The question is what strain along [1-100] under uniaxial stress brings the Fermi velocity of PdBi (NiAs type) to 8.507 ×10⁵ m/s, give or take 0.010 ×10⁵ m/s. It is settled by PBEsol calculations in FLEUR. Runs are possible only at 0, +0.8, +1.6 and +2.4 %.

Starting at 0 %, the value comes out at 8.578 ×10⁵ m/s. The first run used the setting at one end of the range, and its value was too high. Only settings on one side remain, so +0.8 % is next. It gives 8.505 ×10⁵ m/s. That is within the tolerance, so the search ends here. By interpolation, the setting for exactly 8.507 ×10⁵ m/s is about +0.778 %.